The electron affinity of GaAlN2 (P3m1) is to be brought to 3.52 eV, within 0.02 eV, by varying the thickness of a film with (11-20) faces. Each run is an HSE06@PBE calculation in GPAW. The geometries come from a prior relaxation with PBEsol. Runs are possible only at the following settings: 4.7, 6.3, 7.9 and 9.4 Å.

The first run, at 6.3 Å, gives 3.23 eV. Since the value is too low and the direction is not yet known, the next run is at 4.7 Å. It gives 3.51 eV. This matches the target of 3.52 eV within the tolerance, so the search ends after two runs.